### Share of Sn replaced by C as a control on the mean nearest-neighbour distance of Si5Sn (P3m1)

Calculations with PBE in the unnamed plane-wave code are used to determine the share of Sn replaced by C at which Si5Sn (P3m1) has a mean nearest-neighbour distance of 2.18 Å, to within 0.01 Å. It should be kept in mind that the calculations were restricted to 0, 25, 50, 75 and 100 %.

A first calculation at 0 % gives a value of 2.40 Å. With the extreme setting already giving too high a value, the search can only proceed in one direction. The next run therefore uses 50 %, and the value it gives is 2.24 Å. From a linear estimate based on the last two runs, the target should lie near 69 %. A run at the nearest available setting, 75 %, gives 2.18 Å. This meets the target of 2.18 Å within the tolerance, which concludes the search after three runs.

The following table summarizes each of the runs described above, in order of execution.

| share replaced (%) | mean nearest-neighbour distance (Å) |
|---|---|
| 0 | 2.40 |
| 50 | 2.24 |
| 75 | 2.18 |